Here is how I searched 13 crystals that contain tellurium for a Debye temperature of 466 K, to within 20 K. Each candidate was calculated separately with MACE-MPA-0+D3(BJ) in MACE. The table below lists the volume per atom of each candidate, which I took from earlier calculations.

\begin{tabular}{lr}
\hline
candidate & volume per atom (Å³) \\
\hline
Te3SeO12 (P-1) & 11.600 \\
Hg7Te5Se2 (Cm) & 33.729 \\
GeTeO4 (Cmmm) & 12.043 \\
SnTeO4 (Cmmm) & 13.555 \\
Cd5Hg3Te6SeS (P1) & 32.973 \\
Zn2Be3Cd2Te7 (R3m) & 27.264 \\
InAgTeS (P1) & 28.647 \\
Zn2Cd2TeSe2S (P3m1) & 26.288 \\
SiTeO4 (Cmmm) & 10.986 \\
LiInBiSb7Te14 (Pm) & 30.951 \\
Zn3Hg3Te5S (P3m1) & 30.347 \\
ScBiTeO2 (I4mm) & 17.924 \\
Cd4TeSe2S (Cm) & 29.453 \\
\hline
\end{tabular}

Among crystals that contain tellurium, a larger volume per atom has mostly gone with a lower Debye temperature in earlier results. I let that steer which candidate to try.

The first crystal I calculated was Zn2Cd2TeSe2S, which gave 199 K.

That was too low. I tried Te3SeO12 next, with a volume per atom of 11.600 Å³, which is smaller, and found 561 K.

From a linear estimate based on the last two results, the target should be near a volume per atom of 15.455 Å³. The closest remaining candidate is SnTeO4, at 13.555 Å³, which gave 423 K.

A linear estimate from the two latest results gives a volume per atom near 12.946 Å³. I picked GeTeO4, whose volume per atom of 12.043 Å³ is closest, and found 458 K.

So this is the crystal I was looking for, and I stopped after four runs.